Calculations with r2SCAN in VASP are used to track down the share of Al replaced by Ga at which the lattice parameter a of Al3SbAs2 (Imm2) comes to 4.1304 Å, allowing a margin of 0.0006 Å. Because runs can only be performed at 0, 16.7, 50, 83.3 and 100 %, the question comes down to choosing among these settings.

To begin with, a run at 16.7 % gives 4.1271 Å. This result is below the target, and one run alone cannot show which way the setting should move, so the next run is made at 83.3 %, giving 4.1200 Å.

The result moved the wrong way, and a run on the other side at 0 % gives 4.1307 Å. With that, the target of 4.1304 Å is met within the tolerance, and three runs turned out to be enough. Between the runs, the value would hit exactly 4.1304 Å at about 1.4 %.